Among 14 crystals that contain lithium I want to find one with a volume per atom of 24.55 Å³, within 0.70 Å³. The volume per atom is computed with PET-OMAD-S in UPET 0.3.1 for one candidate after another.

The following table gives the mean atomic mass of the candidates, which is known beforehand.

\begin{tabular}{lr}
\hline
candidate & mean atomic mass (u) \\
\hline
LiScAs2O7 (C2) & 28.5 \\
CsLiTe (P4/nmm) & 89.1 \\
Li3AlH6 (R-3) & 5.4 \\
Li2WSnO6 (P4/m) & 41.2 \\
Li2AgSn (F-43m) & 60.1 \\
Li4ICl3 (Pm-3m) & 32.6 \\
LiAgPtSn (F-43m) & 107.2 \\
NaLiC2 (Imm2) & 13.5 \\
LiZn2O3 (C2/c) & 30.9 \\
Li2Al3AgTe6 (P31m) & 80.7 \\
LiCuCl2 (Pmn2\_1) & 35.3 \\
LiAg (CsCl type) & 57.4 \\
Li3V3SeS5 (Cm) & 34.4 \\
LiAgS (Cmcm) & 49.0 \\
\hline
\end{tabular}

Earlier results for crystals that contain lithium show that those with a higher mean atomic mass mostly have a larger volume per atom. I use this to guide my choice. For Li2WSnO6, the first candidate, I find 11.25 Å³. Since the value lies below the target, I choose a crystal with a higher mean atomic mass. This is CsLiTe (89.1 u), which gives 33.77 Å³. Drawing a straight line through the two latest points, I expect the target at a mean atomic mass of about 69.5 u. I take Li2AgSn, at 60.1 u, the nearest one left, and obtain 17.00 Å³. A straight line through the last two results puts the target at a mean atomic mass of about 73.2 u. Of the crystals left, Li2Al3AgTe6 comes nearest, at 80.7 u, and it gives 26.10 Å³. Let me sum up where the search stands after four runs. Judging by the results and the rule I followed, the mean atomic mass I need lies between 60.1 u and 80.7 u. No candidate left untried has a mean atomic mass in that window. The best I found was 26.10 Å³, for Li2Al3AgTe6.